For Mo4Se7S (single layer), the question is which biaxial strain in its plane gives a minimum direct gap of 1.578 eV, within 0.003 eV. Calculations with PBEsol, run in VASP, are used to answer it. Calculations are available only at the following settings: -1, 0, +1 and +2 %.

A first calculation at 0 % yields 1.570 eV. This is too low, and with only one run it is not yet clear which way to go. A second run is therefore made at -1 %, giving 1.577 eV. This is within the tolerance, so the search ends here.